### Li2O (Pnma): matching a target gap between filled and empty levels by adjusting the share of O replaced by P

For Li2O (Pnma), we look for the share of O replaced by P at which the gap between filled and empty levels comes to 6.928 eV within 0.300 eV. All runs use r2SCAN+D3(BJ) and are done in VASP 6.6.1. Structural relaxation was done in a separate step with r2SCAN, ahead of these calculations. Runs can be done at 0, 6.25, 12.5 and 25 %, but not at any setting in between or beyond.

The first run, at 12.5 %, gives 0.071 eV. That is too low, and one run does not show which way to go, so a second run is made at 6.25 %. It gives 0.941 eV. Still short of the target in the same direction, we continue to 0 %, which gives 6.802 eV. That meets the target of 6.928 eV. The search is complete after three runs.